We search 8 crystals of space group P4/mmm that contain tungsten for a density of 9.4 g/cm³, within 0.3 g/cm³, calculating one candidate after another with PBEsol in the unnamed plane-wave code. Here is the mean atomic mass of every candidate, which we know beforehand.

```
candidate,mean atomic mass (u)
AlCo2W,82.2
Ta2CuW,152.3
Ti2NiW,84.6
Ru2WMo,120.5
AgIr2W,169.0
Ti3Cu2W,75.8
Ti5Ru4W,82.7
Co2RhW,101.2
```

We can use what is known for crystals of space group P4/mmm that contain tungsten. In earlier results, those with a higher mean atomic mass mostly had a higher density, so that is how we pick.

The first calculation, for Ru2WMo, gives a density of 13.8 g/cm³. Too high. We move to a lower mean atomic mass and take Ti3Cu2W, with 75.8 u, which gives 8.6 g/cm³. The linear estimate from the last two results is a mean atomic mass of about 82.7 u. Of those left, Ti5Ru4W is nearest at 82.7 u: 9.5 g/cm³. The search stops with this crystal, since it is the one we were looking for.